Using PySCF 2.15.1 with PBE, we searched for the pressure that brought the minimum direct gap of AlP (zinc blende) to 3.46 eV, within a tolerance of 0.01 eV. All calculations used structures previously relaxed with PBEsol. Only the settings 0, 0.5, 1 and 1.5 GPa were available for the calculations.

The starting point was 1 GPa, with a result of 3.51 eV.
The first value was too high. To find the direction of change, a run at 1.5 GPa was added, yielding 3.56 eV.
A linear estimate based on the last two runs gave about 0.50 GPa, and the next calculation was made at the nearest setting, 0.5 GPa. It gave 3.46 eV.
The target of 3.46 eV was thus met within the tolerance, and no further runs were made.

All runs described above are listed below in the order in which they were carried out.

\begin{tabular}{lr}
\hline
pressure (GPa) & minimum direct gap (eV) \\
\hline
1 & 3.51 \\
1.5 & 3.56 \\
0.5 & 3.46 \\
\hline
\end{tabular}